We want to know the biaxial strain in the (010) plane at which CoNiSiGe (P2_1/m) has a strain normal to the plane of 1.790 %, to within 0.300 %. The runs below were done with PBEsol in VASP 6.6.1. Results can be looked up for the settings -2, -1, +1 and +2 %, but not for any intermediate setting.

The first run, at −2 %, gives 3.582 %. We know that a crystal that is stretched in a plane usually gets thinner across it. With the value too high, the next run uses −1 % and gives 1.689 %. That is close enough to the target of 1.790 %, and the search ends after two runs.